Of 10 films with (11-20) faces, one is sought whose electron affinity comes to 0.934 eV, within 0.100 eV. Each candidate is calculated in turn with r2SCAN in VASP. Before these calculations, the structures had been relaxed with PBE. Each candidate's band gap, as found in earlier calculations, appears in the table below.

```
candidate,crystal structure,film,band gap (eV)
Y3C2I(11-20),P-3m1,7.5 Å,0.716
CaMg2Bi2(11-20),P-3m1,9.6 Å,1.031
CsRbF2(11-20),R-3m,8.4 Å,5.119
AlGa2In2P5(11-20),R3m,8.0 Å,1.675
AlGa4As5(11-20),R3m,8.1 Å,1.359
LiCoO2(11-20),R-3m,8.5 Å,0.282
AlIn2SbAs2(11-20),P3m1,8.7 Å,1.271
LuF3(11-20),P-3m1,7.7 Å,7.492
LaYO3(11-20),P3m1,9.5 Å,3.291
Al4InSb5(11-20),R3m,8.9 Å,1.026
```

The search is guided by a trend seen in earlier results for films with (11-20) faces: where the band gap is larger, the electron affinity is mostly smaller. The calculation for Y3C2I(11-20) comes first and yields 2.153 eV. Too high, so the search moves to a larger band gap. The choice is LaYO3(11-20), with 3.291 eV, which gives 0.983 eV. The result lies within the tolerance, so this crystal is the one sought. The search took two runs.